**Targeting a specified transverse strain in Ge3Sn (P6_3mc) through control of strain along [0001] under uniaxial stress**

Calculations with LDA, performed in CP2K, are used to determine the strain along [0001] under uniaxial stress at which the transverse strain of Ge3Sn (P6_3mc) equals -0.436 % to within 0.050 %. Calculations are available only at the following settings: -3, -1.5, +1.5 and +3 %.

At -1.5 %, the initial calculation yields 0.260 %. So far the value is too high. It is known that a crystal that is stretched in one direction usually shrinks across it. The search therefore moves to +1.5 %, and the result is -0.236 %. A straight line through the last two results reaches the target at about +2.7 %. The nearest available setting, +3 %, gives -0.462 %. This value satisfies the tolerance, and the search therefore ends.

The complete set of runs, arranged in the order in which they were made, is given in the table below.

| strain (%) | transverse strain (%) |
|---|---|
| -1.5 | 0.260 |
| 1.5 | -0.236 |
| 3 | -0.462 |